For Ga2Pt (antifluorite), which shear strain between [110] and [001] gives a mean nearest-neighbour distance of 2.599 Å, within 0.001 Å? Each run is a PBE calculation in GPAW 26.7.0. Runs can be made only at 0, +1.12, +2.25 and +3.38 %. Settings in between cannot be run.

First run: 0 %, giving 2.603 Å. A value that is too high at an end setting leaves one direction open. The search takes that direction. +1.12 % gives 2.599 Å. The result is close enough to the target 2.599 Å. No further run is needed.